I am looking for the pressure at which the band gap of RuP2 (Pnnm) comes to 0.501 eV (within 0.004 eV), using PBE in the unnamed plane-wave code. My runs are restricted to 0, 4, 8 and 12 GPa.

At 4 GPa I get 0.478 eV. The value is too low so far. With only one point the direction is unknown, so next I calculated at 12 GPa and got 0.419 eV. On a linear estimate through the last two runs, the target lies at about 0.9 GPa. I used 0 GPa, the nearest available, and obtained 0.503 eV. This is within the tolerance, so I stopped the search after three runs.

I have collected every run mentioned above in the following table, in the order in which I made them.

\begin{tabular}{lr}
\hline
pressure (GPa) & band gap (eV) \\
\hline
4 & 0.478 \\
12 & 0.419 \\
0 & 0.503 \\
\hline
\end{tabular}